The question is which of 11 crystals with the Heusler structure that contain silicon has a formation energy of 0.25 eV/atom, within 0.02 eV/atom. The formation energy is calculated for one candidate at a time with PET-OMat-S in UPET 0.3.1.

The mean nearest-neighbour distance of each candidate is known from earlier calculations and is listed in the following table.

```
candidate,mean nearest-neighbour distance (Å)
CrCo2Si,2.441
V2MnSi,2.534
Ni2AgSi,2.538
Mn2MoSi,2.503
Co2NiSi,2.403
MnAg2Si,2.764
Ru2ReSi,2.625
HfV2Si,2.678
TaNbSi2,2.735
CrRu2Si,2.562
MnRu2Si,2.557
```

In earlier results for crystals with the Heusler structure that contain silicon, the mean nearest-neighbour distance and the formation energy mostly rise together, a larger mean nearest-neighbour distance corresponding to a higher formation energy. This trend directs the search.

Co2NiSi is calculated first and gives -0.29 eV/atom. The result falls short of the target. The next candidate is therefore HfV2Si, whose mean nearest-neighbour distance is larger at 2.678 Å. Its result is -0.12 eV/atom. Too low a result calls for a larger mean nearest-neighbour distance. The candidate MnAg2Si, at 2.764 Å, gives 0.25 eV/atom. The crystal sought has thereby been found, after three runs in total.